Screening crystals that contain zirconium for a target formation energy

One candidate at a time, LDA calculations in the unnamed plane-wave code give the formation energy of 8 crystals that contain zirconium, until one reaches −0.4859 eV/atom within 0.1000 eV/atom.

The table lists the mean nearest-neighbour distance of the candidates, taken from earlier calculations.

| candidate | structure | mean nearest-neighbour distance (Å) |
|---|---|---|
| PbZrO3 | P4mm | 2.12 |
| ZrTi2VSi4 | Pmmm | 2.55 |
| ZrHfO4 | Cmmm | 2.07 |
| SrZrAl2O6 | I-42m | 1.96 |
| Zr3Hf3C2N2 | Pm | 2.23 |
| Ca2ZrTiO6 | I4/m | 2.04 |
| ZrPI | P3m1 | 2.67 |
| SrCaZrTiO6 | P-42_1m | 2.07 |

Earlier results for crystals that contain zirconium show that those with a larger mean nearest-neighbour distance mostly have a higher formation energy, which guides the choice. First, PbZrO3 is calculated: −2.7574 eV/atom. The result is too low. Next is ZrTi2VSi4, whose mean nearest-neighbour distance is larger (2.55 Å), giving −0.5257 eV/atom. This crystal satisfies the target within tolerance and is the one sought.